The task: find one of 10 crystals that contain titanium whose maximum atomic spin moment is 1.51 μB, within 0.07 μB. We calculate candidates one by one with BEEF-vdW in VASP 6.6.1. Earlier calculations give the volume per atom of each candidate. The table lists them.

```
candidate,volume per atom (Å³)
Ti3Co4 (I4/mmm),13.25
Ti3CrN4 (Pm-3m),9.47
Ti2MnCoSb2 (R3m),18.01
Ti3Cu4 (I4/mmm),14.24
Ti2FeCoSb2 (R3m),17.43
TiCr3N4 (Pm-3m),9.22
TiAlCu (Imma),14.85
TiCrN2 (P4/mmm),9.32
TiNiO3 (R-3),10.39
TiCu3 (Cu3Au type),13.83
```

Earlier results for crystals that contain titanium show that those with a larger volume per atom mostly have a smaller maximum atomic spin moment. We use this to guide the choice. We start with Ti2FeCoSb2. The result is 1.13 μB. Below the target. Next comes TiAlCu, with a smaller volume per atom of 14.85 Å³. It gives 0.78 μB. The rule of thumb fails for TiAlCu. Its value moves the wrong way. The volume per atom explains only part of the trend. The search continues. We need a higher value, so we move to a smaller volume per atom. Ti3Co4 has 13.25 Å³ and gives 1.38 μB. We need a higher value, so we move to a smaller volume per atom. Ti3CrN4 has 9.47 Å³ and gives 2.36 μB. We need a lower value, so we move to a larger volume per atom. TiNiO3 has 10.39 Å³ and gives 1.54 μB. This crystal meets the target. No further calculation is needed.